### Required pressure for a target mean nearest-neighbour distance in YScInN3 (C2/m)

The mean nearest-neighbour distance of YScInN3 (C2/m) depends on the pressure. Target: 2.256 Å, tolerance 0.002 Å. Each run is a PBEsol calculation in Quantum ESPRESSO. We can run at 0, 4, 8, 12 and 16 GPa and at no other setting.

Run 1 at 0 GPa gives 2.269 Å. The value so far is too high. Since pressure usually brings the atoms closer together, the next setting is 8 GPa. It gives 2.244 Å.

A straight line through the last two runs reaches the target at about 4.2 GPa. The nearest available setting is 4 GPa. It gives 2.256 Å. The result is close enough to 2.256 Å. The search ends here, after three runs.